Among 15 crystals of space group I-4 that contain sulfur, we want the one whose density lies within 0.10 g/cm³ of 3.88 g/cm³. We calculate the density for one candidate at a time with SevenNet-0, using SevenNet 0.13.0.

Each candidate's mean atomic mass is known beforehand and appears in the table below.

```
candidate   mean atomic mass (u)
MgZnGaCuS4                  43.9
MgAg2SiS4                   49.5
InPS4                       45.7
InCu2BS4                    47.6
Li2GePbS4                   52.7
MgZnGaAgS4                  49.4
ZnAg2SnS4                   66.0
AlGaCdS4                    48.2
Ga4Ge2SeS                   66.9
Li2ZnSnS4                   40.8
Ga2CdS4                     54.3
NiCu2PbS4                   65.2
Al2CdS4                     42.1
Cu2HgSnS4                   71.8
BeSO4                       17.5
```

In earlier results for crystals of space group I-4 that contain sulfur, candidates with a higher mean atomic mass mostly showed a higher density. That trend guides the selection here.

The calculation for ZnAg2SnS4, our first candidate, returns 4.62 g/cm³.

To bring the value down toward the target, we try a lower mean atomic mass. Ga2CdS4, at 54.3 u, gives 3.81 g/cm³.

This crystal meets the target of 3.88 g/cm³ within the tolerance, so it is the one we were looking for, found after two runs.